The thickness of a hydrogen-capped film with (11-20) faces is varied until the calculated ionisation energy of SiC (wurtzite) comes within 0.01 eV of 5.03 eV. All runs use PBEsol in VASP 6.6.1. The admissible settings for a run are limited to 6.2, 7.7, 9.2 and 10.8 Å.

Starting at 7.7 Å, the calculation gives 5.15 eV.

With the value too high and the trend unknown, the next run is placed at 10.8 Å, giving 5.03 eV.

This result lies within the tolerance, and the search ended.